Using GPAW 26.7.0 with GLLB-SC, we search for the pressure at which ZrHfSe2O2 (Pmm2) reaches a band gap of 1.991 eV, within 0.010 eV. Before these calculations, the structures had been relaxed with another method, PBEsol. Calculations are available only at the following settings: 0, 2.5, 5 and 10 GPa.

The search begins at 0 GPa, where the result is 2.031 eV.

Since the first run already sat at one end of the range of settings and its value was too high, the remaining candidates all lie on one side of it. Of these, 2.5 GPa comes next, and it gives 2.018 eV.

From a straight line through the two most recent results, the target lies at about 7.7 GPa. So the next run is at 10 GPa, the nearest available setting. It gives 1.836 eV.

Since the target falls between the values at 2.5 GPa and 10 GPa, we try 5 GPa, which lies between them, and obtain 1.992 eV.

That is close enough to 1.991 eV, and the search stops after four runs.

An interpolation between the runs places a value of exactly 1.991 eV at roughly 5.03 GPa.